This section describes a search for the strain along [11-20] under uniaxial stress that brings the uniaxial stress of MoSe2 (P6_3/mmc) to −3.045 GPa, within 0.300 GPa. All runs use LDA in CP2K. Calculations are available only at the following settings: -1.5, -0.75, +0.75 and +1.5 %.

Starting at +1.5 %, the value obtained is 2.520 GPa. With the value too high, the relation that more stretching needs more tensile stress determines the side on which to continue. The run at −0.75 % returns −1.386 GPa. The straight line through the two latest results crosses the target at about −1.71 %. Accordingly, the next run is made at −1.5 %, the closest available setting. It gives −2.861 GPa. As this lies within the tolerance, the search terminates here.